## Biaxial strain in the (100) plane as a control parameter for the density of Co2SiGe (P2_1)

For Co2SiGe (P2_1), the biaxial strain in the (100) plane is sought at which the density comes to 7.754 g/cm³, with a tolerance of 0.010 g/cm³. Each run is a PBE calculation in GPAW. Calculations are available only at -2.4, -1.6, -0.8 and 0 %.

At -2.4 %, the starting point, the value is 7.947 g/cm³. So far the value is too high. It is known that stretching a crystal usually lowers its density. The next run accordingly used -0.8 % and obtained 7.820 g/cm³.

A linear estimate from the last two runs places the target near +0.03 %. The closest setting that can be used is 0 %, and it yields 7.752 g/cm³. This satisfies the tolerance around the target 7.754 g/cm³, and the search concludes after three runs.